Matching a required density within a set of crystals of space group C2/m that contain oxygen

This search looked for a crystal among 12 crystals of space group C2/m that contain oxygen whose density was 7.381 g/cm³ to within 0.100 g/cm³. Each candidate was calculated separately with SCAN in VASP.

Each candidate is listed below with its mean atomic mass, which was known before the search.

\begin{tabular}{lr}
\hline
candidate & mean atomic mass (u) \\
\hline
TiO & 31.93 \\
LiCrO2 & 22.73 \\
TaPb2BiO6 & 90.03 \\
WMoO6 & 46.97 \\
ZnSnO3 & 46.42 \\
Mg4HfSiO8 & 30.84 \\
Sn2SO5 & 43.68 \\
Sr2TaBiO6 & 66.12 \\
Ca2TaBiO6 & 56.61 \\
Pb2SO5 & 65.81 \\
Sr2SO5 & 35.91 \\
Ba2TaBiO6 & 76.06 \\
\hline
\end{tabular}

For crystals of space group C2/m that contain oxygen, earlier results indicated that density mostly rose with mean atomic mass, with a higher mean atomic mass giving a higher density. Candidates were chosen accordingly.

The first calculation, for Sr2SO5, gave 3.913 g/cm³. Being too low, the value called for a crystal with a higher mean atomic mass. Ba2TaBiO6, at 76.06 u, was chosen and gave 8.047 g/cm³. A straight line through the last two results gave about 69.59 u for the mean atomic mass at the target. The candidate left closest to this was Sr2TaBiO6, at 66.12 u, and it gave 7.447 g/cm³. Its result lay close enough to the target of 7.381 g/cm³, so this was the crystal that was looked for.